The target is a minimum optical phonon frequency of 276 cm⁻¹, with a tolerance of 6 cm⁻¹, and the candidates are 8 crystals of space group P-43m. Their minimum optical phonon frequency is calculated one by one with LDA in VASP.

Earlier calculations provide the mean nearest-neighbour distance of each candidate, and the table below summarises them.

| candidate | mean nearest-neighbour distance (Å) |
|---|---|
| In4Sb3P | 2.660 |
| In4BiSb3 | 2.813 |
| Na2Zn3Te4 | 2.732 |
| Si4GeC3 | 1.984 |
| GaIn3P4 | 2.424 |
| TiSi3Ge4 | 2.409 |
| TaSi3Ge4 | 2.417 |
| InB3N4 | 1.694 |

The choice was guided by a trend seen in earlier results for crystals of space group P-43m, namely that a larger mean nearest-neighbour distance mostly comes with a lower minimum optical phonon frequency.

As a starting point, TiSi3Ge4 is calculated, giving a minimum optical phonon frequency of 67 cm⁻¹. This is too low, so a crystal with a smaller mean nearest-neighbour distance is tried next: InB3N4, whose mean nearest-neighbour distance is 1.694 Å. It gives 277 cm⁻¹. This value meets the target within the tolerance, so this crystal is the one being looked for.